Finding the thickness of a film with (11-20) faces at which HgZnTe2 (R3m) reaches a chosen band gap

For HgZnTe2 (R3m), the question is what thickness of a film with (11-20) faces gives a band gap of 1.027 eV, within 0.006 eV. Runs at different settings were calculated in VASP with PBE. Only a fixed set of settings is available for the runs, namely 4.5, 6.8, 9.1 and 11.3 Å.

The search starts at 11.3 Å, where the result is 0.802 eV. Since the first result was too low and it came from the setting at the very end of the range, the search had to move in the only direction left. This led to 6.8 Å, which gave 1.029 eV. Since this lies within the tolerance, no further runs are needed.